Task: find the biaxial strain in the (001) plane at which the mean nearest-neighbour distance of TaW6 (I4/mmm) reaches 2.772 Å within 0.002 Å, using PBE calculations in SIESTA 5.4.2. The calculations can be run at -1.5, -0.75, 0, +0.75 and +1.5 % and at no other setting.

The run at 0 % comes out at 2.762 Å. Stretching a crystal usually moves its atoms apart. With the value too low, the search moves to +1.5 %, which gives 2.780 Å.

A straight line through the last two runs reaches the target near +0.83 %. The nearest available setting, +0.75 %, gives 2.771 Å. This is within the tolerance of the target, so the search ends.